This section shows how to search a set of 11 crystals of space group P6/mmm for a volume per atom of 29.4 Å³, within 1.0 Å³. The volume per atom of each candidate is calculated in turn with PBE in VASP.

The following table lists the known mean atomic mass of each crystal.

```
candidate	mean atomic mass (u)
NaRh2	76
AlH3	8
Li2Sm	55
Sn3As	108
Zr3SiF2	57
ZnCd3Se2	93
Au2W3	189
SrCl2	53
ZrNb2N3	53
In5Mo2Te	112
PbI3	147
```

Within crystals of space group P6/mmm, earlier results show that the volume per atom is mostly larger when the mean atomic mass is higher. This observation guides the choice that follows.

Our starting candidate is In5Mo2Te, whose volume per atom is found to be 47.9 Å³.

This is too high, so we next choose a crystal with a lower mean atomic mass: AlH3, whose mean atomic mass is 8 u. It gives 10.7 Å³.

A straight line through the last two results places the target at a mean atomic mass of about 60 u. Of the remaining candidates, Zr3SiF2 comes nearest, with 57 u, and it gives 19.7 Å³.

If we draw a straight line through the last two results, we expect the target near a mean atomic mass of 110 u. The closest remaining crystal is Sn3As (108 u), which yields 33.8 Å³.

Assuming a straight line through the two most recent points, the target should correspond to a mean atomic mass of about 92 u. We therefore calculate ZnCd3Se2, whose mean atomic mass of 93 u is closest, and obtain 29.0 Å³.

With this result we have found the crystal we were looking for, and no further candidates need to be examined.